### Selection of a crystal with a target maximum zone-centre phonon frequency without LO shift from crystals of space group P3m1

Among 9 crystals of space group P3m1, the one with a maximum zone-centre phonon frequency without LO shift of 554.0 cm⁻¹, within 20.0 cm⁻¹, was sought. The maximum zone-centre phonon frequency without LO shift was calculated for one candidate at a time with PET-MAD-S 1.6+D3(BJ) in UPET. The candidates are listed below together with their volume per atom, as determined in earlier calculations.

| candidate | volume per atom (Å³) |
|---|---|
| Hf2Se3S | 24.34 |
| GaInSb2 | 31.43 |
| Si3SnC4 | 11.64 |
| GaInAs2 | 25.25 |
| CsRbSnF6 | 17.70 |
| GaAl3N4 | 10.56 |
| HfSeS | 23.63 |
| GaInP2 | 22.62 |
| Ca2Zn2SeS3 | 25.36 |

Earlier results for crystals of space group P3m1 show that those with a larger volume per atom mostly have a lower maximum zone-centre phonon frequency without LO shift. This relation was used to guide the choice of candidates.

1. First, GaInAs2 was calculated, yielding a maximum zone-centre phonon frequency without LO shift of 247.2 cm⁻¹.
2. A crystal with a smaller volume per atom was needed after this low value, and CsRbSnF6, at 17.70 Å³, was calculated, giving 553.8 cm⁻¹.

This crystal was therefore identified as the one sought, after two runs.